Here the question is which of 11 films with (110) faces that contain oxygen gives an ionisation energy of 8.065 eV. A deviation of 0.200 eV is allowed. The ionisation energy is calculated candidate by candidate, using r2SCAN+D3(BJ)-ATM in the unnamed plane-wave code.

We start from known values. Earlier calculations give the mean nearest-neighbour distance of all candidates, listed here.

| candidate | crystal structure | film | mean nearest-neighbour distance (Å) |
|---|---|---|---|
| Bi2SeO6(110) | Ccce | 10.7 Å | 1.89 |
| IrO2(110) | Pa-3 | 3.4 Å | 1.89 |
| SnO2(110) | Pbcn | 7.3 Å | 2.00 |
| GeO2(110) | rutile | 15.7 Å | 1.85 |
| Mg3Zn2O5(110) | I4/mmm | 8.5 Å | 2.09 |
| ZrO2(110) | P2_1/c | 10.9 Å | 2.04 |
| BSbO4(110) | I4_1/amd | 6.7 Å | 1.59 |
| MoO2(110) | fluorite | 8.7 Å | 2.06 |
| K2O(110) | antifluorite | 4.5 Å | 2.56 |
| HfSiO4(110) | I4_1/amd | 4.7 Å | 1.72 |
| Ca2Ge3O8(110) | C2/m | 5.1 Å | 1.84 |

For films with (110) faces that contain oxygen, earlier results link two properties. When the mean nearest-neighbour distance is larger, the ionisation energy is mostly lower. The search follows this trend.

The first candidate is SnO2(110). Its ionisation energy comes out at 7.593 eV.

The value falls short. So the search moves to a smaller mean nearest-neighbour distance. Next is Bi2SeO6(110), with 1.89 Å. It yields 6.822 eV.

Against the rule of thumb, Bi2SeO6(110) moved the result away from the target. The mean nearest-neighbour distance is not the only factor. The search continues. To bring the value up to the target, we chose a crystal with a smaller mean nearest-neighbour distance, namely Ca2Ge3O8(110) at 1.84 Å. The result is 7.247 eV.

That is too low. So the next crystal should have a smaller mean nearest-neighbour distance. The choice is HfSiO4(110), with a mean nearest-neighbour distance of 1.72 Å. It gives 8.158 eV.

This is the crystal we were looking for.